The biaxial strain in the (10-10) plane is sought at which the density of SiO2 (P6_222) reaches 2.343 g/cm³, within 0.005 g/cm³. This is answered by calculations with PBEsol in GPAW 26.7.0. Calculations can be carried out at -2.4, -1.2, 0, +1.2 and +2.4 %, and at no other settings.

The search is started at −2.4 %. The result is 2.429 g/cm³. The present value is too high. The side to search is set by a known relation: stretching a crystal usually lowers its density. Accordingly 0 % is used. It yields 2.372 g/cm³. The last two runs are joined by a straight line. It meets the target at about +1.2 %. At +1.2 %, the nearest setting, 2.346 g/cm³ is found. With this, the tolerance is met after three runs. No further runs are made.

All runs described above are listed below in the order in which they were made.

| strain (%) | density (g/cm³) |
|---|---|
| −2.4 | 2.429 |
| 0 | 2.372 |
| 1.2 | 2.346 |